The question here is which strain along a shortest lattice vector under uniaxial stress gives In2BiSbTe6 (single layer) a film height of 7.45 Å, within 0.02 Å. It is answered by a series of MACE-MPA-0 calculations in MACE. Calculations are available only at the settings -2, -1, 0, +1 and +2 %.

The first run, at 0 %, gives 7.51 Å.

The value is above the target, and one result alone does not indicate the direction to go. A second run at -1 % gives 7.55 Å.

Since the previous step led away from the target, the next setting, +1 %, lies on the opposite side. The result is 7.45 Å.

The result falls within the tolerance, which ends the search after three runs.